### Which biaxial strain in the (10-10) plane brings AlGaO3 (R32) to the wanted density?

This report tracks a search: we vary the biaxial strain in the (10-10) plane for AlGaO3 (R32) until its density reaches 5.27 g/cm³ within 0.01 g/cm³, calculating with PBE in the unnamed code. We restrict the search to -3.6, -2.4, -1.2 and 0 %, since the setup allows runs at these settings only.

We start at 0 % and get 5.11 g/cm³.

The current value is too low, and stretching a crystal usually lowers its density. The next run therefore uses -1.2 % and returns 5.19 g/cm³.

The last two runs define a straight line that meets the target at roughly -2.4 %. We take -2.4 %, the nearest available setting, and obtain 5.27 g/cm³.

The result matches 5.27 g/cm³ within the tolerance, and the search stops after three runs.